Calculations with PBEsol+D3(BJ) in GPAW were used to establish the strain along [1-100] under uniaxial stress at which Al2O3 (R-3c) attained a minimum direct gap of 6.16 eV, with a tolerance of 0.02 eV. The geometries used here were taken from earlier relaxations with r2SCAN. The grid of settings comprised -1.5, 0, +1.5 and +3 % only.

At +1.5 %, the initial calculation yielded 5.98 eV. The result fell short of the target. With only one point available, the direction of change was unknown, and a further run at 0 % gave 6.15 eV. With this result inside the tolerance, the search ended.